Which of 11 crystals that contain magnesium has a mean nearest-neighbour distance of 2.3548 Å, within 0.0300 Å? I calculated the mean nearest-neighbour distance for one candidate at a time, using MACE-MPA-0+D3(BJ) in MACE. For every candidate, the mean atomic mass is known in advance:

```
candidate           mean atomic mass (u)
MgZnCdO3 (Cmc2_1)                   41.7
CaMgPI (R3m)                        55.6
MgZn3SeS3 (Amm2)                    49.4
MgHgPb2As4 (I-4)                   117.4
Mg2Zn5O7 (R3m)                      34.8
Mg7SiN6 (Ibam)                      20.2
Mg3Zn2Pb3S8 (C2/m)                  67.6
Mg3ZnO4 (P3m1)                      25.3
CaMgO4 (P2_1/c)                     21.4
MgZn2CdO4 (Pm)                      41.4
Mg3ZnO4 (R-3m)                      25.3
```

The choice of candidates rests on earlier results for crystals that contain magnesium: those with a higher mean atomic mass mostly have a larger mean nearest-neighbour distance. First candidate: Mg3ZnO4 (R-3m), giving 2.1066 Å. Since the value is too low, the next choice is MgZn3SeS3, whose mean atomic mass is higher at 49.4 u. The result is 2.3546 Å. This crystal is the one being sought, so the search ends after two runs.